Using Quantum ESPRESSO 7.5 with PBEsol, we search for the strain along [010] under uniaxial stress that brings the mean nearest-neighbour distance of Hf3SiO8 (Immm) to 1.9086 Å within 0.0005 Å. Only the settings -1.6, -0.8, 0, +0.8 and +1.6 % are admissible for the calculations.

The search begins at −1.6 %, with a result of 1.9008 Å. 0 % is chosen next because the value is too low and stretching a crystal usually moves its atoms apart. This run gives 1.9062 Å. Drawing a straight line through the last two results points to about +0.71 %. The run at +0.8 %, closest to this, gives 1.9089 Å. The search is complete after three runs, since this value matches the target within the tolerance.